The task is to set the biaxial strain in the (111) plane so that the minimum optical phonon frequency of HgSe (zinc blende) is 111 cm⁻¹, give or take 1 cm⁻¹. We use r2SCAN calculations in the unnamed code. The runs are limited to -2.4, -1.2, +1.2 and +2.4 %.

The first result, at -2.4 %, is 121 cm⁻¹. The search started at one end of the range, and the result was too high. That leaves only the settings on one side. I chose -1.2 % for the next run. The result was 119 cm⁻¹. A straight line through the last two runs reaches the target at about +3.6 %. The nearest setting we can use is +2.4 %. It gives 105 cm⁻¹. Fitting a straight line to the last two runs, we expect the target at about +0.9 %. We run at +1.2 %, as close as we can get. The result is 111 cm⁻¹. That is close enough to the target of 111 cm⁻¹. The search stops here.